At which pressure does the volume per atom of HfNiSi (half-Heusler) reach 15.628 Å³, within 0.040 Å³? Calculations with PET-OMat-S in UPET answer this. The runs are limited to 0, 2, 4 and 8 GPa.

First run: at 0 GPa, the value is 15.999 Å³. The current value is too high. The next setting follows from physics, because pressure lowers the volume per atom. We choose 2 GPa. It yields 15.804 Å³. A linear estimate from the last two runs points to about 3.8 GPa. We run at 4 GPa, the closest setting available. The result is 15.620 Å³. This falls within the tolerance of the target value, 15.628 Å³. The search ends after three runs.

The runs appear below in the order in which they were carried out.

| pressure (GPa) | volume per atom (Å³) |
|---|---|
| 0 | 15.999 |
| 2 | 15.804 |
| 4 | 15.620 |